**Looking for a target formation energy among crystals that contain titanium**

So we have 11 crystals that contain titanium to pick from. Target formation energy: -1.95 eV/atom, tolerance 0.07 eV/atom. Calculations are PET-MAD-S 1.6 in UPET 0.3.1, one crystal at a time. Earlier calculations gave the volume per atom for every candidate. The table lists them.

| candidate | structure | volume per atom (Å³) |
|---|---|---|
| ZrTiNb2Si4 | Pmmn | 16.0 |
| Zr2HfTiN4 | Imm2 | 11.3 |
| TiNb | Pmmn | 17.8 |
| Ti4AlInN2 | P-6m2 | 13.8 |
| HfTi2MoN4 | I-4m2 | 10.2 |
| Ti2NbN3 | I4/mmm | 10.0 |
| HfTi2TaSi4Ge4 | C222 | 15.5 |
| TiAg | C2/m | 17.0 |
| Ti3VSi4 | Pm | 14.3 |
| Ti2WGe6 | C222 | 15.4 |
| HfTiSi2 | Cmmm | 16.0 |

Earlier results on crystals that contain titanium tell us something. Volumes per atom and formation energies mostly rise together there. A larger volume per atom points to a higher formation energy. That guides the search.

Let's begin with Ti4AlInN2. We get -1.27 eV/atom.

Too high. So next we want a smaller volume per atom. That's Zr2HfTiN4, at 11.3 Å³. It gives -1.91 eV/atom.

Good. This is the crystal we wanted.